**Screening of crystals that contain scandium for a target minimum direct gap**

It is to be found which of 12 crystals that contain scandium reaches a minimum direct gap of 2.5 eV to within 0.1 eV. For this, PBE+D3(BJ) calculations in VASP are run on one candidate at a time. For each candidate, the mean nearest-neighbour distance has been determined in earlier calculations. These values are collected in the table below.

```
candidate,mean nearest-neighbour distance (Å)
ScNbP2I2 (Pm),2.58
ScSb3Te6 (R3m),2.97
ScHS2 (Cmc2_1),1.95
Sc2CO5 (Imm2),1.64
ScCuI3Br (Cm),2.69
ScBN2 (R3),1.61
ScAl2BN4 (Cm),1.76
ScCuBr4 (C2/m),2.63
ScGaO3 (P3m1),1.93
ScSbTe2Se (P2_1/m),2.78
ScAgBr4 (P2/m),2.68
ScB5N6 (P-62m),1.51
```

Earlier results for crystals that contain scandium show that those with a larger mean nearest-neighbour distance mostly have a smaller minimum direct gap. This trend is used to guide the choice of candidates.

1. A first calculation was made for ScAl2BN4, giving 2.1 eV.
2. To bring the result up, a candidate with a smaller mean nearest-neighbour distance is needed. The next calculation is for ScB5N6, with a mean nearest-neighbour distance of 1.51 Å, and gives 2.5 eV.

This is the crystal that was looked for, and no further candidates are examined. In total, two runs were required.